Calculations with rev-vdW-DF2 in VASP are made one candidate at a time to find which of 11 sheets that contain platinum has an ionisation energy of 6.1 eV, within 0.1 eV.

Earlier calculations give the following values of mean nearest-neighbour distance for the candidates.

| candidate | form | mean nearest-neighbour distance (Å) |
|---|---|---|
| PtSn2S6 | single layer | 2.4766 |
| PtO2 | single layer | 2.0458 |
| NiPtO4 | 2 layers | 1.9238 |
| PdPtSe2S2 | single layer | 2.3045 |
| PtSnSe2S2 | single layer | 2.4869 |
| Pt2Se3S | 2 layers | 2.4696 |
| PtS2 | 3 layers | 2.3996 |
| PtSnSe4 | 3 layers | 2.5709 |
| PtSnSe3S | 2 layers | 2.5143 |
| Pt2SnS6 | 2 layers | 2.4174 |
| PdPt3S8 | single layer | 2.3940 |

The choice of candidates follows a trend seen in earlier results for sheets that contain platinum, where a larger mean nearest-neighbour distance mostly goes with a lower ionisation energy.

1. Candidate 1 is NiPtO4, and the result is 7.5 eV.
2. With the result too high, the search turns to a larger mean nearest-neighbour distance. PdPtSe2S2, with 2.3045 Å, gives 5.4 eV.
3. Since the value falls short of the target, a crystal with a smaller mean nearest-neighbour distance is chosen next. This is PtO2, at 2.0458 Å, which gives 7.2 eV.

Outcome of the screening: no match. Expected range of mean nearest-neighbour distance, from the results and the search rule: 2.0458 Å to 2.3045 Å. Untried candidates in that range: none. Closest computed value: 5.4 eV, for PdPtSe2S2.